Among 11 crystals of space group P4/mmm, I search for a volume per atom of 15.99 Å³ within 0.80 Å³, using PBE in the unnamed plane-wave code for one candidate after another.

I already have the mean atomic mass for every candidate, as listed here.

\begin{tabular}{lr}
\hline
candidate & mean atomic mass (u) \\
\hline
MgZn3O4 & 36 \\
Al3RuN & 39 \\
Hf4Cl3 & 117 \\
BiSbTe2S & 124 \\
TaF & 100 \\
Rh & 103 \\
In & 115 \\
Cu2H3 & 26 \\
NaBe2 & 14 \\
Ta2Bi2O & 159 \\
SiC3 & 16 \\
\hline
\end{tabular}

Among crystals of space group P4/mmm, those with a higher mean atomic mass have mostly shown a larger volume per atom in earlier results. I relied on this when selecting candidates. I start with Cu2H3, whose volume per atom comes out at 8.51 Å³. That is too low, so I take a crystal with a higher mean atomic mass next: Al3RuN, with 39 u. It gives 12.13 Å³. Too low, so next comes TaF with a higher mean atomic mass of 100 u, giving 13.92 Å³. The last result falls short, so I turn to In, whose mean atomic mass of 115 u is higher. This gives 30.66 Å³. The last two results, joined by a straight line, suggest a mean atomic mass of about 102 u. I take Rh (103 u) as the nearest candidate left and get 16.47 Å³. So this crystal is the one I was looking for, found after five runs.